**Sb2Te3 (sheet): finding the share of Te replaced by P that gives a chosen film height**

The question here is at which share of Te replaced by P the film height of Sb2Te3 (sheet) reaches 7.469 Å, within 0.010 Å. We answer it with PET-OMat-S calculations in UPET. The calculations are restricted to the following settings: 0, 3.7, 8.33 and 16.67 %.

The first run, at 8.33 %, gives 7.330 Å. This is too low, and a single run does not show which way to go. A second run at 3.7 % gives 7.273 Å.

Drawing a straight line through the two most recent points gives roughly 19.6 % for the target. The closest setting we can use is 16.67 %, and it yields 7.473 Å. This lies within the tolerance, which completes the search.